This page follows a search among 13 crystals of space group P3m1 that contain bromine for a volume per atom of 22.9 Å³, within 0.5 Å³. Each candidate gets its own PBE+D3(BJ) calculation in GPAW.

The known mean atomic mass of every candidate appears in the following table.

| candidate | mean atomic mass (u) |
|---|---|
| VAsBr | 68.59 |
| NbSbBr | 98.19 |
| Zn2PBr | 60.41 |
| NbBiBr | 127.26 |
| SnSbBr | 106.79 |
| AgAuIBr | 127.91 |
| AgHgIBr | 128.82 |
| Zn2BrN | 56.17 |
| SnBiBr | 135.86 |
| NbPBr | 67.93 |
| CuSbPBr | 74.05 |
| NbAsBr | 82.58 |
| VPBr | 53.94 |

The choice of candidates follows earlier results for crystals of space group P3m1 that contain bromine, in which those with a higher mean atomic mass mostly show a larger volume per atom.

We start with VPBr, which gives 18.8 Å³. Too low, so we pick NbAsBr, with a higher mean atomic mass of 82.58 u, and get 21.1 Å³. From the last two points, a straight line gave about 104.99 u for the mean atomic mass at the target. SnSbBr, with 106.79 u, was nearest among those left and gave 31.2 Å³. This is too high, so we move to a crystal with a lower mean atomic mass: NbSbBr, with 98.19 u. It gives 23.0 Å³. This is the crystal we look for, and no further candidates are needed.